This search covers 11 crystals that contain phosphorus. The target is a minimum direct gap of 0.6 eV, within 0.1 eV. LAK calculations in VASP are run for one candidate at a time.

Earlier calculations provide one volume per atom per candidate. The table lists these values.

| candidate | volume per atom (Å³) |
|---|---|
| BP (zinc blende) | 11.81 |
| Ga5As2P3 (I-4m2) | 22.12 |
| Al4As3P (Cm) | 22.82 |
| B2PN (P-4m2) | 8.85 |
| Al6P5N (P31m) | 18.59 |
| Al2AsP (R3m) | 22.11 |
| In5As2P3 (I-4m2) | 27.98 |
| Ca2LaSiP (P4mm) | 33.49 |
| Y2AsPO8 (I-4m2) | 12.76 |
| GaInP2 (P-4m2) | 23.74 |
| GaIn3As3P (Pmm2) | 27.56 |

The choice of candidates follows a trend seen in earlier results for crystals that contain phosphorus. In these, a larger volume per atom usually comes with a smaller minimum direct gap. Candidate one is Ga5As2P3. Its calculated minimum direct gap is 1.9 eV. The value is above the target. The next candidate needs a larger volume per atom. In5As2P3 has 27.98 Å³ and gives 0.9 eV. This is too high. A crystal with a larger volume per atom is next: Ca2LaSiP, with 33.49 Å³. It gives 0.5 eV. The tolerance is met by this crystal. The search took three runs in total.